# TiSi2 (Cmcm): finding the biaxial strain in the (001) plane that gives a chosen volume per atom

The target is a volume per atom of 14.224 Å³ for TiSi2 (Cmcm), to within 0.020 Å³. Runs with PBEsol in VASP 6.6.1 at different values of the biaxial strain in the (001) plane are used to locate it. The calculations are restricted to the following settings: -0.75, 0, +0.75 and +1.5 %.

The first run, at 0 %, gives 13.914 Å³.

Because stretching a crystal usually gives it more volume, a result that is too low tells us which side of the range to try next. We therefore choose +0.75 % and obtain 14.067 Å³.

Based on a linear estimate through the last two runs, the target should lie at about +1.52 %. At +1.5 %, the nearest available setting, the result is 14.222 Å³.

The result is close enough to the target of 14.224 Å³, and the search stops after three runs.